This section determines, by r2SCAN+rVV10 calculations in VASP, the biaxial strain in the (010) plane for which the volume per atom of BN (Fmm2) is 9.13 Å³, within 0.04 Å³. Results may be obtained at -2.4, -1.2, 0, +1.2 and +2.4 %, but not at intermediate or other settings.

A first calculation at 0 % gives a value of 8.88 Å³. At this stage the result was too low. It is known that stretching a crystal usually gives it more volume. Accordingly, the search moved to +1.2 %, where the calculated value was 9.11 Å³. This result lies within the tolerance, and the search ended.